Selecting from crystals of three elements by minimum direct gap

This search covers 14 crystals of three elements and targets a minimum direct gap of 2.20 eV within 0.20 eV. The minimum direct gap is calculated for each candidate in turn, with HSE06 in VASP. Before the calculations, the structures were relaxed using PBEsol.

The table below gives the known mean atomic mass of every candidate.

\begin{tabular}{lr}
\hline
candidate & mean atomic mass (u) \\
\hline
SrHfO3 (P6\_3/mmc) & 62.82 \\
K2ClF (P4/mmm) & 33.16 \\
MgNb2O6 (P4\_2/mnm) & 34.01 \\
Cd2As3I (C2/c) & 96.08 \\
La2Se2O (Pnma) & 90.35 \\
Sc2InN3 (I4/mmm) & 41.13 \\
In3AsP2 (Imm2) & 80.22 \\
ZnCdSe2 (Cm) & 83.93 \\
Sr2TiO4 (I4/mmm) & 41.01 \\
Cu2BrCl (P3m1) & 60.61 \\
In3SbP2 (Imm2) & 88.03 \\
Sr3SeS2 (P-3m1) & 67.66 \\
Si2Ge3Sn (Imm2) & 65.46 \\
LiScS2 (R-3m) & 29.00 \\
\hline
\end{tabular}

We are guided by a trend from earlier results for crystals of three elements: a higher mean atomic mass mostly comes with a smaller minimum direct gap.

The first result, for ZnCdSe2, is 1.98 eV. The value is too low, and In3AsP2, having a lower mean atomic mass of 80.22 u, is therefore examined. It gives 1.12 eV. The result for In3AsP2 moved away from the target, against the rule of thumb, so the mean atomic mass is not all that counts. We continue the search. Since the value falls short, we try Si2Ge3Sn, whose mean atomic mass is lower at 65.46 u. It gives 1.21 eV. Since the value falls short, we try Cu2BrCl, whose mean atomic mass is lower at 60.61 u. It gives 2.30 eV. With this result the crystal meets the target of 2.20 eV, and we stop after four runs.